Finding the strain along [100] under uniaxial stress that gives TaW (Amm2) the wanted uniaxial stress

For TaW (Amm2), the task is to tune the strain along [100] under uniaxial stress until the uniaxial stress is 3.870 GPa to within 0.500 GPa. The calculations were done with PBE in VASP 6.6.1. For reference, the setup only allows runs at -2.4, -1.2, +1.2 and +2.4 %.

At +2.4 %, the first calculation comes out at 5.083 GPa.

As the value is too high and more stretching needs more tensile stress, the search shifts to -1.2 %. That run gave -3.414 GPa.

The results at -1.2 % and +2.4 % bracket the target. Running at +1.2 %, between the two, gives 2.686 GPa.

The target of 3.870 GPa falls between the results for +1.2 % and +2.4 %, two neighbouring settings, yet neither one is close enough. +1.2 % comes nearest at 2.686 GPa. Interpolating linearly between them puts the target at roughly +1.8 %.